Our task is to locate the strain along [001] under uniaxial stress that brings the volume per atom of GaAlAs2 (P-4m2) to 23.86 Å³, within 0.01 Å³, by means of PET-OMat-S calculations in UPET 0.3.1. Runs may be carried out at -1, 0, +1 and +2 %, and at no other settings.

We begin at 0 %, which yields 23.68 Å³. As the value found so far is too low and stretching a crystal usually gives it more volume, the search continues with +1 %. The result at this setting is 23.77 Å³. A linear estimate from the last two results places the target near +2.0 %. We therefore run at +2 %, the nearest setting available, and obtain 23.86 Å³. This agrees with the target within the tolerance, and the search concludes.